Task: find the biaxial strain in the (11-20) plane at which the in-plane stress of Mg3Sb2 (P-3m1) reaches 0.4 GPa, within 0.1 GPa. Each run calculates the in-plane stress with PBEsol in VASP. Each run must use one of the following settings: -1, -0.5, +0.5 and +1 %.

Starting at −0.5 %, the result is −0.4 GPa. The current value is too low. Since more stretching needs more tensile stress, the next run uses +1 %, which gives 0.8 GPa. The last two runs give a linear estimate of about +0.50 %, so the next run is at +0.5 %, the nearest available setting. It gives 0.4 GPa. That is close enough to 0.4 GPa, and no further runs are made.

The following table gives every run in order of execution.

| strain (%) | in-plane stress (GPa) |
|---|---|
| −0.5 | −0.4 |
| 1 | 0.8 |
| 0.5 | 0.4 |